Minimum direct gap of SnO (P4/nmm) as a function of number of layers

For SnO (P4/nmm), the question is which number of layers gives a minimum direct gap of 2.444 eV within 0.080 eV. Each run is an r2SCAN+rVV10 calculation in VASP 6.6.1. The geometries were relaxed with r2SCAN+D3(BJ) prior to these calculations. The entries for this crystal cover 1, 2, 3 and 4 layers and no other settings.

Starting at 4 layers, the run gives 2.016 eV. A value below the target at the end of the range leaves only one direction open. The run with 3 layers comes next and gives 2.154 eV. Since the last step fell short in the right direction, the search moves on to 2 layers. The result is 2.495 eV. The result lies within the tolerance, and the search stops here.